The target is a volume per atom of 10.90 Å³ for ZrHfO4 (Pmmn), within 0.03 Å³, and the setting to find is the biaxial strain in the (001) plane. The runs used PET-OMAD-S in UPET. Runs are possible only at -1.5, -0.75, 0, +0.75 and +1.5 %.

The first run, at +0.75 %, gives 11.11 Å³. The value so far is too high. Since stretching a crystal usually gives it more volume, the next run was -0.75 %, which gave 10.85 Å³. The target lies between the results at -0.75 % and +0.75 %, so the next run is at 0 %, between them. It gives 10.98 Å³. Between the neighbouring settings -0.75 % and 0 %, the result crosses 10.90 Å³, but neither one is within the tolerance. So no available setting meets the target. The closest result is 10.85 Å³, from -0.75 %. Linear interpolation puts 10.90 Å³ at about -0.46 %.